### Search for the pressure at which GaAlN2 (P-4m2) reaches a given isotopically pure lattice thermal conductivity at 300 K

Task: find the pressure at which the isotopically pure lattice thermal conductivity at 300 K of GaAlN2 (P-4m2) reaches 213.85 W/(m K), within 4.00 W/(m K). Each run calculates the isotopically pure lattice thermal conductivity at 300 K with PET-OMAD-S in UPET. Each run must use one of the following settings: 0, 4, 8, 12 and 16 GPa.

Run 1 at 8 GPa: 181.56 W/(m K). To find the direction from a result that is too low, a second run is made at 4 GPa, giving 160.39 W/(m K). The last step moved away from the target, so 16 GPa, in the opposite direction, is tried next. It gives 215.25 W/(m K). With this result inside the tolerance, the search for 213.85 W/(m K) is complete.

The following table gives every run in order of execution.

```
pressure (GPa)  lattice thermal conductivity at 300 K, single isotopes (W/(m K))
8                                                                         181.56
4                                                                         160.39
16                                                                        215.25
```